Among 13 crystals of space group P3m1, we seek one with a density of 2.643 g/cm³ within 0.200 g/cm³. The density is calculated for one candidate at a time with PBE in VASP 6.6.1.

For every candidate, the mean atomic mass is available beforehand and is summarized in the table.

| candidate | mean atomic mass (u) |
|---|---|
| Ca2Zn2SeS3 | 48.3 |
| ZnPb2S3 | 96.0 |
| YAgSe2 | 88.7 |
| In3SbPN | 85.2 |
| Zn5HgO6 | 52.0 |
| AlCo2Cu | 52.1 |
| Ag3Au7Sn2Bi3 | 171.1 |
| Zn2HgSeS2 | 79.1 |
| ZnCd3Te2Se2 | 102.0 |
| Ga4AsP3 | 55.8 |
| Mg3CdS4 | 39.2 |
| Ga3SbAs2 | 80.1 |
| Si11Ge | 31.8 |

Within crystals of space group P3m1, a higher mean atomic mass has mostly been found together with a higher density in previous results, and this observation informs which candidate is examined next.

1. We begin with Zn5HgO6, for which the density comes out as 6.518 g/cm³.
2. The result being too high, the search proceeds to Si11Ge, whose mean atomic mass of 31.8 u is lower. It returns 2.550 g/cm³.

This identifies the crystal sought, and no further candidates need to be examined.